## Determination of the pressure that sets the minimum direct gap of Ba3ZnP2S (P4/mmm)

For Ba3ZnP2S (P4/mmm), the pressure is varied until the minimum direct gap equals 2.15 eV within 0.01 eV. Each run uses PBE0 in VASP. All calculations start from structures relaxed earlier with PBE. Only the settings 0, 0.5, 1 and 1.5 GPa are accessible to the calculations.

The first run, at 0 GPa, gives 2.17 eV. Because the starting setting lies at the edge of the range and its result is too high, the remaining settings all lie on one side. Of these, 1 GPa is run next and yields 2.11 eV. A straight line through the last two runs reaches the target at about 0.33 GPa. The nearest available setting is 0.5 GPa, which gives 2.15 eV. That lies within the tolerance, so no further run is needed. Total: three runs.